The task: find the pressure at which NaIO4 (I4_1/a) has a maximum zone-centre phonon frequency without LO shift of 825.6 cm⁻¹, to within 2.0 cm⁻¹. We compute with PBE in Quantum ESPRESSO 7.5. Only 0, 3, 6 and 12 GPa are available as settings for the runs.

The search begins at 0 GPa, which gives 809.0 cm⁻¹. The first run uses the extreme setting and gives a value that is too low. Only settings on one side remain, so the search moves to 6 GPa, which gives 825.8 cm⁻¹. With this run the target 825.6 cm⁻¹ is met within the tolerance. The search is complete after two runs.